At what pressure does the lattice parameter a of Hf2Ta3C5 (R-3m) reach 3.211 Å, to within 0.001 Å? We answer this with PBE calculations in VASP 6.6.1. Since calculations could be done at 0, 1.5, 3 and 4.5 GPa only, the question must be answered among these values.

At 4.5 GPa, the starting point, the result is 3.195 Å. Because pressure usually shortens the lattice parameters and the current value is too low, the search moves to 3 GPa. The result there is 3.200 Å.

Fitting a straight line to the last two runs puts the target at about -0.3 GPa. We take 0 GPa, as close as we can get, and find 3.211 Å. Since this is within the tolerance of the target value, the search is complete after three runs.